The target is a minimum direct gap of 3.112 eV, within 0.100 eV. The candidates are 13 crystals that contain lutetium. They are calculated one after the other with PBE in GPAW. Below are the candidates with their volume per atom, taken from earlier calculations.

```
candidate,structure,volume per atom (Å³)
CsLuTeSe,Pmm2,47.03
Li2LuInI6,Fm-3m,48.97
LuAlO3,C2/m,11.72
LuTaO4,P2/c,12.76
LuGaO3,P6_3/mmc,13.31
LuYAl2O6,R3,10.45
LaLuMgO4,I4mm,12.91
RbLuS2,R-3m,26.58
CsLuS2,R-3m,28.26
LuTaPb2O6,R3,15.68
LuNiSb,half-Heusler,20.53
LaLuO3,P6_3/mmc,16.45
Lu3InO6,Pm,14.35
```

For crystals that contain lutetium, volume per atom and minimum direct gap mostly move in opposite directions in earlier results. A larger volume per atom thus points to a smaller minimum direct gap. This rule is limited to crystals that contain lutetium. For the first candidate, Lu3InO6, the minimum direct gap is 2.075 eV. The value falls short. A smaller volume per atom should help, so LuAlO3 (11.72 Å³) is next. It gives 4.183 eV. A linear estimate from the last two results points to a volume per atom of about 13.06 Å³. The closest candidate left is LaLuMgO4, with 12.91 Å³. Its result is 3.065 eV. This is within the tolerance. The search is complete.